Screening of crystals that contain arsenic for a target effective hole mass

Among 9 crystals that contain arsenic, a crystal with an effective hole mass of 0.55 mₑ, within 0.04 mₑ, is sought. Candidates are calculated one after the other with r2SCAN in GPAW 26.7.0.

Earlier calculations provide the band gap of every candidate, as shown below.

```
candidate            band gap (eV)
Lu2VAsS8 (I-4m2)               1.0
LiAsO3 (R-3)                   4.4
Al2BAs3 (P3m1)                 0.5
Al4Bi2SbAs (P-42m)             0.8
AlGa5In2As8 (Cm)               0.8
Cd2Sn2AsP3 (C2)                0.6
Mg4As2Se (P-6m2)               1.1
Al2Ga2SbAs2P (Amm2)            0.7
BaSrCd4As4 (P-3m1)             0.6
```

Among crystals that contain arsenic, a larger band gap has mostly been found together with a larger effective hole mass in earlier results. The choice of the next candidate is guided by this.

A first calculation was made for AlGa5In2As8, giving 0.13 mₑ.

Since the result was too low, Mg4As2Se was chosen next for its larger band gap of 1.1 eV. A value of 0.53 mₑ was obtained.

The target of 0.55 mₑ is met by this crystal, so the search is ended here.